Matching a desired mean nearest-neighbour distance across crystals that contain titanium

The aim is to identify one of 16 crystals that contain titanium with a mean nearest-neighbour distance of 2.4154 Å, accurate to 0.0100 Å, and PBE+D3(BJ) calculations in GPAW are carried out candidate by candidate.

Listed below is the known mean atomic mass of each candidate crystal.

```
candidate   structure  mean atomic mass (u)
TiS2        CdI2 type                 37.33
Hf2TiSe3S3       P3m1                 81.99
TiWTe2S2        P-6m2                 91.84
TiTe2       CdI2 type                101.02
TiSb2H2O6       P-3m1                 35.40
HfTiBr6Cl2         P2                 77.67
Ti2TeSe3        P-3m1                 76.71
Ti2TeSe3         P3m1                 76.71
Ti2TeSe2S        P3m1                 68.89
TiWSe2S2         P3m1                 75.63
Ti3Se5S          P3m1                 63.39
HfTiSe2S2          Cm                 74.74
TiPbI3Cl3          P3                 92.76
Hf3TiSe8         C2/m                101.26
TiNbI8             C2                115.60
TiSnSe4         P-3m1                 80.41
```

Among crystals that contain titanium, earlier results indicate that a higher mean atomic mass mostly goes together with a larger mean nearest-neighbour distance, which served as a guide in selecting the next candidate.

TiNbI8 is taken as the first candidate and yields 2.6913 Å.

Too high a result leads next to TiWTe2S2, whose mean atomic mass of 91.84 u is lower, and the calculation gives 2.5990 Å.

The linear estimate points to a mean atomic mass of about 44.58 u, and among the crystals still available TiS2, at 37.33 u, lies closest. It gives 2.4103 Å.

This value matches the target of 2.4154 Å within the tolerance, so this crystal is the one sought.